### Effect of share of Ge replaced by Sn on the formation energy of Ni2Pd4Ge3 (Amm2)

Calculations with optB88-vdW, performed in SIESTA, are used to determine the share of Ge replaced by Sn at which Ni2Pd4Ge3 (Amm2) attains a formation energy of -0.35 eV/atom, within 0.01 eV/atom. Runs are restricted to the settings 0, 33.3, 66.7 and 100 %.

The search begins at 100 %, where the result is -0.28 eV/atom. At the limit of the range the value obtained was higher than required. The search therefore moves inward to 33.3 %, for which the calculation gives -0.35 eV/atom. This satisfies the tolerance. In total the search comprised two runs.